Among 14 crystals of three elements, one is to be found whose electronic permittivity equals 3.136 within a tolerance of 0.200. The candidates are calculated one after another, with PBEsol in VASP. For each candidate, the minimum direct gap has been calculated previously. These values are collected in the table.

| candidate | minimum direct gap (eV) |
|---|---|
| TiZnO3 (R-3) | 3.054 |
| Al2BN3 (Immm) | 3.553 |
| TaCu3Te4 (P-43m) | 1.566 |
| ZnSiO3 (Ibam) | 3.574 |
| ZrTiO4 (Pmma) | 2.198 |
| Li2ClF (P4/mmm) | 6.391 |
| MgZnO2 (Pmmn) | 2.827 |
| K4SnO4 (P-43m) | 2.572 |
| AlInO3 (R3c) | 2.395 |
| CaSeO4 (I4_1/a) | 3.426 |
| Mg3Te2Se (Imm2) | 2.101 |
| SiCO4 (I4_1md) | 4.891 |
| SrHgO2 (R-3m) | 2.863 |
| YSc3O6 (R3) | 4.321 |

Among crystals of three elements, a larger minimum direct gap has mostly been found to go with a lower electronic permittivity. The choice of candidates is guided accordingly.

The first candidate is Li2ClF, and its electronic permittivity is found to be 2.614. This is too low, so a crystal with a smaller minimum direct gap is taken next: SiCO4, whose minimum direct gap is 4.891 eV. It gives 3.067. Since the target of 3.136 is met within the tolerance, this crystal is taken as the answer.